# Which of the crystals that contain tin reaches a chosen volume per atom

Which of 14 crystals that contain tin has a volume per atom of 12.594 Å³, within 0.600 Å³? We calculate the volume per atom with PET-OMat-S in UPET, one candidate at a time.

Each candidate comes with a known mean atomic mass, listed here.

```
candidate,structure,mean atomic mass (u)
TiVCo4Sn2,P4/mmm,71
CuPd2Sn,P-6m2,99
HfSnO4,Cmmm,60
Au3PdSn,P3m1,163
MnSn3Te4,Pm-3m,115
Cr3Sn,P6_3/mmc,69
Ge2SnSe3,Immm,83
Na2In3Sn3,Pmmm,93
CuPdSnBi,Pmm2,124
NbFeSn2O6,Pmm2,48
GeSn2C,I2_12_12_1,81
MnSnO3,R3c,44
InSn,C2/m,117
HfSnSe4,Cmmm,102
```

Within crystals that contain tin, a crystal with a higher mean atomic mass mostly also has a larger volume per atom, according to earlier results. The choice of the next candidate rests on this. The search starts with CuPdSnBi. Its volume per atom is 21.414 Å³. We are above the target and move to Ge2SnSe3, whose mean atomic mass of 83 u is lower. This gives 24.418 Å³. Contrary to the rule of thumb, Ge2SnSe3 takes us further from the target. The mean atomic mass alone does not decide the outcome, and the search goes on. Since the result exceeds the target, the next candidate has a lower mean atomic mass. We take MnSnO3 (44 u) and find 12.308 Å³. Here the result agrees with the target of 12.594 Å³, which identifies this crystal as the one sought.